## A search among crystals of two elements for a chosen volume per atom

Here the question is which of 14 crystals of two elements reaches a volume per atom of 29.3 Å³, give or take 0.7 Å³. The volume per atom is computed for one candidate at a time, with r2SCAN+D3(BJ) in VASP 6.6.1. We already have the mean atomic mass for each crystal, as follows.

```
candidate   structure  mean atomic mass (u)
P4S5           P2_1/m                    32
InBr3            C2/m                    89
WGe2           I4/mmm                   110
CuSe         P6_3/mmc                    71
Si2Sn          P6/mmm                    58
PtP2        CdI2 type                    86
CO2              Cmce                    15
LaPb3      Cu3Au type                   190
B4C3             R-3m                    11
SiO2             P2_1                    20
SiSe2       CdI2 type                    62
GeC           WC type                    42
MoN              C2/m                    55
Ge5Sn3             Pm                    90
```

Earlier results for crystals of two elements show that those with a higher mean atomic mass mostly have a larger volume per atom, and we use this to guide the choice.

1. The first candidate is CO2, and its volume per atom comes out as 13.6 Å³.
2. The result lies below the target, so we pick Ge5Sn3, whose mean atomic mass of 90 u is higher. Its result is 26.9 Å³.
3. We next take WGe2, whose mean atomic mass of 110 u is closest to the linear estimate of 104 u from the last two results. It gives 14.9 Å³.
4. Contrary to the rule of thumb, WGe2 takes us away from the target. More than the mean atomic mass is at play, so the search continues. Because the last result is too low, the next choice is LaPb3, a crystal with a higher mean atomic mass (190 u). It gives 29.5 Å³.

This matches the target of 29.3 Å³ within the tolerance, so this crystal is the one we were looking for, found after four runs.